Search for a target effective electron mass among crystals of three elements

The search seeks, among 13 crystals of three elements, one with an effective electron mass of 0.376 mₑ to within 0.020 mₑ, calculating each candidate in turn with PBE+D3(BJ) in VASP 6.6.1. The crystal structures were relaxed beforehand with PBEsol.

Earlier calculations give the following minimum direct gaps for the candidates.

```json
[
  {"candidate": "Li5BrCl4 (I4/mmm)", "minimum direct gap (eV)": 6.088},
  {"candidate": "AlGa2As3 (P-4m2)", "minimum direct gap (eV)": 0.822},
  {"candidate": "AlIn4N5 (C2/m)", "minimum direct gap (eV)": 0.949},
  {"candidate": "SiGe5N8 (I-4)", "minimum direct gap (eV)": 2.186},
  {"candidate": "K6ICl5 (Cmmm)", "minimum direct gap (eV)": 4.645},
  {"candidate": "Na3Ag2Cl5 (Immm)", "minimum direct gap (eV)": 2.138},
  {"candidate": "Mg5TeS4 (R3m)", "minimum direct gap (eV)": 1.215},
  {"candidate": "SiGe3O8 (P2/m)", "minimum direct gap (eV)": 2.153},
  {"candidate": "SrCa2F6 (P-3m1)", "minimum direct gap (eV)": 7.369},
  {"candidate": "Mg2BrCl3 (P-6m2)", "minimum direct gap (eV)": 2.944},
  {"candidate": "ZnIn2Te4 (I-4)", "minimum direct gap (eV)": 0.938},
  {"candidate": "Na3Cu5O4 (Cm)", "minimum direct gap (eV)": 0.914},
  {"candidate": "CaLi4N2 (I4_1/amd)", "minimum direct gap (eV)": 1.609}
]
```

Among crystals of three elements, a larger minimum direct gap has mostly gone with a larger effective electron mass in earlier results. The choice of candidates follows this rule.

The first candidate, Li5BrCl4, gives an effective electron mass of 0.449 mₑ. Too high, so the search turns to a smaller minimum direct gap, choosing K6ICl5 (4.645 eV), which gives 0.425 mₑ. A straight line through the last two results puts the target at a minimum direct gap of about 1.699 eV. Of those left, CaLi4N2 comes nearest (1.609 eV) and gives 0.309 mₑ. The last two results, joined by a straight line, point to a minimum direct gap near 3.363 eV. Among those left, Mg2BrCl3 at 2.944 eV is closest, and it gives 0.369 mₑ. This crystal meets the criterion, and the search concludes after four runs.